To determine the biaxial strain in the (0001) plane at which ZrHfMo2N4 (P-6m2) attains an in-plane stress of -6.299 GPa, within 1.000 GPa, a series of PBE calculations was carried out in VASP. Calculations are available only at -2, -1, +1 and +2 %, so the search is confined to these settings.

At -2 %, the initial run yields -12.480 GPa.

Because more stretching needs more tensile stress, a result that is too low points to the side of the range where -1 % lies, and the run at that setting gave -5.949 GPa.

That result falls within the tolerance, which brought the search to an end.